# Search over biaxial strain in the (001) plane for a chosen volume per atom of BaSrZr2O6 (Amm2)

For BaSrZr2O6 (Amm2), the biaxial strain in the (001) plane is varied until the volume per atom reaches 15.026 Å³ within 0.020 Å³. All runs use SevenNet-0 in SevenNet. Runs are available only at the following settings: -1, -0.5, 0, +0.5 and +1 %.

Starting at 0 %, the run returns 15.125 Å³. It is known that stretching a crystal usually gives it more volume. As the value so far is too high, -0.5 % is the appropriate next setting. It yields 15.034 Å³. The target of 15.026 Å³ is met within the tolerance after two runs.